Finding the biaxial strain in the (0001) plane that gives Zn2SeS (P3m1) a set mean nearest-neighbour distance

Goal: a mean nearest-neighbour distance of 2.3923 Å ± 0.0010 Å for Zn2SeS (P3m1), by varying the biaxial strain in the (0001) plane. Calculations: Stillinger-Weber, LAMMPS. Runs can be made at 0, +1.5, +3 and +4.5 % only.

Start at 0 %, which gives 2.3825 Å. Stretching a crystal usually moves its atoms apart. With the value too low, the search moves to +3 %, which gives 2.4004 Å. The last two runs, joined by a straight line, point to about +1.6 %. At +1.5 %, the closest available, the result is 2.3920 Å. The result is close enough to 2.3923 Å, so the search is complete after three runs.